## Finding the pressure at which GeTe (R3m) reaches a set lattice parameter c

At which pressure does the lattice parameter c of GeTe (R3m) come to 10.8050 Å? The tolerance is 0.0300 Å. Runs are done with optB88-vdW in VASP. Calculations can be done for 0, 1, 2 and 4 GPa and for no other settings.

Run 1, at 4 GPa: 10.4279 Å. The value so far is too low. It is known that pressure usually shortens the lattice parameters. So the next setting is 2 GPa. It gives 10.6532 Å. Drawing a straight line through the two latest runs points to about 0.7 GPa. So the next run is at 1 GPa, which gives 10.8065 Å. This is close enough. The search is complete after three runs.